### Crystals that contain tin: identification of a crystal with a specified band gap

Which of 14 crystals that contain tin has a band gap of 0.8 eV within 0.1 eV? To answer this, the band gap was calculated candidate by candidate using LAK in VASP.

The formation energy of each candidate, taken from earlier calculations, is listed below.

| candidate | structure | formation energy (eV/atom) |
|---|---|---|
| Ni2AgSn | Heusler | 0.12 |
| SnC7 | P-43m | 1.41 |
| HfSiSn2O8 | Immm | −2.58 |
| SiGe2Sn | I-42d | 0.07 |
| Ba2TiSnO6 | Pmm2 | −3.00 |
| Fe2NiSn | F-43m | 0.10 |
| HfSnO4 | I4_1/amd | −2.72 |
| CoIr2Sn3 | Cmmm | −0.05 |
| MgSnB2O6 | R-3 | −2.60 |
| GeSnC4 | P3m1 | 1.18 |
| ZnSnN2 | Pna2_1 | −0.16 |
| K2SnBr6 | P4/mnc | −1.51 |
| GeSn3O8 | P2 | −1.96 |
| Fe2IrSn | F-43m | −0.02 |

Within crystals that contain tin, earlier results link a higher formation energy to a smaller band gap in most cases. The candidates were chosen on this basis. The calculation for HfSnO4, taken first, yields 3.3 eV. To lower the result, a candidate with a higher formation energy was selected: ZnSnN2, with −0.16 eV/atom. It gives 0.8 eV. With this result within the tolerance, the search is complete. It required two runs.